**Screening films that contain indium for a target electron affinity**

Calculations with PBEsol in Quantum ESPRESSO were made, one candidate at a time, to find which of 10 films that contain indium reached an electron affinity of 4.00 eV, within 0.03 eV.

Before the search, the band gap of every candidate was available from earlier work, and these values were tabulated as follows.

| candidate | crystal structure | film | band gap (eV) |
|---|---|---|---|
| Al2GaInN4(010) | Cm | 6.5 Å | 1.61 |
| InS(001) | Pnnm | 5.9 Å | 0.75 |
| Al3In2As4P(010) | Imm2 | 8.2 Å | 0.92 |
| AlIn5As6(010) | Cm | 6.4 Å | 0.48 |
| GaIn4SbAs4(11-20) | R3m | 6.5 Å | 0.28 |
| GaInBi2(11-20) | P3m1 | 6.9 Å | 0.24 |
| AlInAsP(11-20) | R3m | 4.1 Å | 1.85 |
| Y2Sc2InN5(110) | I4mm | 4.7 Å | 0.64 |
| InBSbP(11-20) | P3m1 | 7.8 Å | 0.76 |
| GaIn2SbAs2(010) | Imm2 | 12.9 Å | 0.52 |

Earlier results for films that contain indium showed that those with a larger band gap mostly had a smaller electron affinity, and this guided the choice of candidates. First, Al3In2As4P(010) was calculated, with a result of 4.22 eV. The value exceeded the target, and Al2GaInN4(010), whose band gap of 1.61 eV was larger, was calculated next. It gave 4.02 eV. The search therefore ended with this crystal, which came within the tolerance of the target.